## Choosing among crystals of four elements to match a set formation energy

Which of 9 crystals of four elements has a formation energy of -1.64 eV/atom, to within 0.07 eV/atom? Calculations with r2SCAN in the unnamed code, one candidate at a time, answer this.

We already have the mean nearest-neighbour distances of all the candidates from earlier work:

```
candidate	mean nearest-neighbour distance (Å)
Zr3Sn3P5N3 (P-6)	2.2245
Ca3NbVO8 (Cm)	1.8895
AlGa5Sb2As4 (P1)	2.4851
ZnCd3SeS3 (Ima2)	2.4424
Ga3CuP2Te2 (P-4m2)	2.4480
TiAlBi2O6 (R-3)	2.0311
HfTi2VN4 (Pmm2)	2.1208
NbMo2CN2 (P-6m2)	2.1917
Y2ScIn3N6 (Pm)	2.1741
```

Earlier results for crystals of four elements show that those with a larger mean nearest-neighbour distance mostly have a higher formation energy, which guides the choice.

For Zr3Sn3P5N3, the first candidate, the calculated formation energy is -0.39 eV/atom.

Too high, then, so we look for a smaller mean nearest-neighbour distance and pick TiAlBi2O6 (2.0311 Å). The result is -2.19 eV/atom.

The last two results, taken on a straight line, reach the target at a mean nearest-neighbour distance of approximately 2.0902 Å. The candidate closest to this value is HfTi2VN4 (2.1208 Å), for which the result is -1.63 eV/atom.

The result meets the target of -1.64 eV/atom, so this is the crystal we wanted.